### Search over strain along [11-20] under uniaxial stress for a chosen density of CdHgS2 (P3m1)

At which strain along [11-20] under uniaxial stress does the density of CdHgS2 (P3m1) come to 6.214 g/cm³, within 0.006 g/cm³? This was determined from Stillinger-Weber calculations in LAMMPS. Apart from -2, -1, 0, +1 and +2 %, no settings are accessible to the runs.

The initial run was done at 0 % and yields 6.266 g/cm³.

The value so far is too high. Since stretching a crystal usually lowers its density, the next run uses +2 %, which gives 6.211 g/cm³. That lies within the tolerance, and no further runs were needed.